# Search over the share of Cd replaced by Mg for a specified lattice parameter a in CdO (zinc blende)

Target: a lattice parameter a of 4.93 Å for CdO (zinc blende), within 0.03 Å. The setting varied is share of Cd replaced by Mg, and each run is carried out with PBEsol in VASP 6.6.1. Calculations can be carried out only at 0, 25, 50, 75 and 100 %, so any answer is restricted to these settings.

A first calculation at 100 % returns 4.57 Å. With the first run at the limit of the range giving too low a value, the remaining settings all lie on one side of it. Of these, 75 % is taken next. The result is 4.69 Å. A linear estimate from the last two results puts the target at roughly 25 %, so the next run is at 25 %. It gives 4.94 Å. The result is close enough to 4.93 Å, and the search stops here after three runs.